Selecting from crystals that contain carbon by formation energy

To find a crystal among 10 crystals that contain carbon with a formation energy of 1.19 eV/atom, within 0.07 eV/atom, the candidates were calculated one by one with PBEsol, using the unnamed plane-wave code.

The volume per atom of each candidate was already known from earlier calculations and is listed below.

| candidate | structure | volume per atom (Å³) |
|---|---|---|
| TiNbCN | Pmm2 | 10.532 |
| Si9SnC2 | Cm | 16.436 |
| ZnCN2 | R-3m | 10.482 |
| LaDyNi2C4 | Amm2 | 12.603 |
| GeSnPb3C3 | P3m1 | 20.675 |
| Zr4CN3 | C2/m | 12.025 |
| Rb2VCS | P-6m2 | 23.261 |
| Hf2TiC3 | Cmmm | 11.521 |
| YCN | C2/m | 13.737 |
| Zr4C3O | R-3m | 12.580 |

Among crystals that contain carbon, earlier results had shown that a larger volume per atom was mostly accompanied by a higher formation energy. I used this to choose the next candidate. The first candidate was TiNbCN, whose formation energy came out as -0.78 eV/atom. Since the result was too low, the next candidate was chosen with a larger volume per atom. This was GeSnPb3C3 (20.675 Å³), which gave 1.17 eV/atom. This was the crystal that had been sought, and the search ended there.